**Finding the pressure that gives TiN (rock salt) a chosen density**

We want to find the pressure at which TiN (rock salt) has a density of 5.285 g/cm³, with a tolerance of 0.010 g/cm³. To do this, we run revPBE calculations in VASP at several settings. Runs were not possible at arbitrary settings. We could use 0, 3, 6 and 12 GPa and no others.

At 3 GPa, the starting point, the calculation yields 5.343 g/cm³.

The result so far is too high. Since pressure raises the density, the next setting should lie on the side that corrects this, so we ran 0 GPa, which gave 5.285 g/cm³.

That is close enough to the target of 5.285 g/cm³, and no further runs were needed. In total the search took two runs.